Locating the strain along [001] under uniaxial stress that yields a desired transverse strain for BaNaTiBiO6 (F-43m)

Using VASP with PBEsol, we search for the strain along [001] under uniaxial stress that brings the transverse strain of BaNaTiBiO6 (F-43m) to −0.23 % within 0.04 %. Calculations are available only at -2, -1, +1 and +2 %.

Starting from −2 %, the calculation gives 0.43 %.

−1 % is chosen next because the value is too high and a crystal that is stretched in one direction usually shrinks across it. This run gives 0.21 %.

Linear estimation from the two latest runs gives about +1.0 %. The nearest available setting is +1 %, which returns −0.20 %.

The result is close enough to the target of −0.23 %, so no further runs are needed.